**Which of the crystals that contain copper has the wanted mean nearest-neighbour distance**

Goal: among 10 crystals that contain copper, one with a mean nearest-neighbour distance of 2.4199 Å, within 0.0300 Å. The mean nearest-neighbour distance is calculated per candidate with LDA in SIESTA 5.4.2. The following table gives the known mean atomic mass for each candidate.

| candidate | structure | mean atomic mass (u) |
|---|---|---|
| Al5CuRu4 | P-6m2 | 60 |
| TiCuO2 | R-3m | 36 |
| NiCu | CsCl type | 61 |
| CuScO2 | R3m | 35 |
| CuPbSe2 | P4/mmm | 107 |
| Al2CuAsTe2 | I-4m2 | 75 |
| CuO2 | rutile | 32 |
| CuBiPI | R3m | 108 |
| In5Cu3Sn3Sb | Amm2 | 104 |
| NiCu2Sn | Heusler | 76 |

Within crystals that contain copper, earlier results show that the mean nearest-neighbour distance is mostly larger when the mean atomic mass is higher. Candidates are chosen with this in mind.

We start with CuPbSe2 and obtain a mean nearest-neighbour distance of 2.7713 Å.

Since the value is above the target, the next choice is NiCu2Sn, whose mean atomic mass is lower at 76 u. The result is 2.5670 Å.

Drawing a straight line through the last two results gives a mean atomic mass of about 54 u for the target. Next, then, is Al5CuRu4 (60 u), with 2.5262 Å.

The result exceeds the target. We pick a crystal with a lower mean atomic mass, TiCuO2 at 36 u, and obtain 1.8826 Å.

The search ends without a match. Based on the results so far and the search rule, the wanted crystal should have a mean atomic mass between 36 u and 60 u, but none of the untried candidates falls in that range. The closest result came from Al5CuRu4, with 2.5262 Å.